Which of 12 crystals that contain oxygen had a density of 6.4 g/cm³, within 0.2 g/cm³? To find out, we calculated the density of one candidate at a time, using PET-OMat-S in UPET 0.3.1. Before starting, we collected the known mean atomic mass of each candidate in a table.

| candidate | structure | mean atomic mass (u) |
|---|---|---|
| YScAl2O6 | P-3m1 | 28 |
| BiFeO3 | R3m | 63 |
| MgCu3O4 | P3m1 | 35 |
| KNbO3 | cubic perovskite | 36 |
| ZrFe2WO8 | Amm2 | 43 |
| Sr2NbFeO6 | P4/mmm | 42 |
| TiSi3O8 | C2/m | 22 |
| KSbP2O8 | R-3 | 29 |
| ZnIn4NiO8 | F-43m | 51 |
| LaLuO3 | cubic perovskite | 72 |
| WMoO6 | P4cc | 47 |
| MgZrO3 | cubic perovskite | 33 |

Our choice was guided by earlier results for crystals that contain oxygen. In those, a higher mean atomic mass had mostly come with a higher density.

The search started with BiFeO3. The calculation gave 7.7 g/cm³. This was too high, so next we chose a crystal with a lower mean atomic mass: WMoO6, whose mean atomic mass is 47 u. It gave 5.5 g/cm³. We drew a straight line through the last two results. It reached the target at a mean atomic mass of about 54 u, so we took ZnIn4NiO8, the closest remaining candidate at 51 u. It gave 6.4 g/cm³. Its result fell within the tolerance of the target, and we ended the search after three runs.